To find the biaxial strain in the (010) plane at which the strain normal to the plane of ZnAl4Ag2Pd (Amm2) comes to 1.319 % (within 0.200 %), I ran PET-MAD-S 1.6 calculations in UPET. As for the grid, it covers -1.6, -0.8, +0.8 and +1.6 % and nothing in between, since no other settings could be run.

A first run at +1.6 % yields −2.135 %. Here the physics helps: a crystal that is stretched in a plane usually gets thinner across it. With the current value too low, the search moves to +0.8 %, giving −1.064 %.

From a linear estimate through the last two runs, the target should be near −0.98 %. The closest available setting, −0.8 %, gives 1.305 %. With that, the target is met within tolerance and no further runs are needed.